Setting the volume per atom of NaLiTa2Ge2O10 (C2) through the pressure

At which pressure does the volume per atom of NaLiTa2Ge2O10 (C2) reach 11.9 Å³, within 0.1 Å³? We answer this with PBEsol calculations in VASP. Only the settings 0, 2, 4 and 8 GPa can be used.

The first run, at 8 GPa, gives 11.4 Å³. The last result is too low, and pressure lowers the volume per atom. The next setting is 2 GPa. It yields 12.2 Å³. A straight line through the last two runs reaches the target at about 4.2 GPa. The nearest available setting is 4 GPa. It gives 11.9 Å³. This lies within the tolerance. The search stops here, after three runs.